Among 12 crystals of space group P1, we search for one with a formation energy of −0.138 eV/atom within 0.030 eV/atom, calculating each candidate separately with PBE in VASP 6.6.1. For each candidate, the mean nearest-neighbour distance from earlier calculations is listed here.

```
candidate,mean nearest-neighbour distance (Å)
Li2AsPSe4,2.432
Al4GaIn3N8,1.960
AlGa3Sb2As2,2.542
ZnCuPd2Ir4B4,2.165
HfSi2SnO8,1.734
AlIn4Sb4As,2.697
ZnAg2SiSe4,2.405
Hf2Sn2Te3Se4S,2.566
ScAlGaBP4,2.206
Ni2PtRuSi2Ge2,2.378
Mg4Zr2SiSnN8,1.983
TaNb3P4,2.537
```

Among crystals of space group P1, earlier results show that the formation energy is mostly higher where the mean nearest-neighbour distance is larger. This rule guides the search. The first candidate is TaNb3P4, whose formation energy comes out as −1.015 eV/atom. As the value falls short of the target, the next candidate should have a larger mean nearest-neighbour distance. This is AlIn4Sb4As, at 2.697 Å, which gives −0.156 eV/atom. Here we have found the crystal in question, and no further run is needed.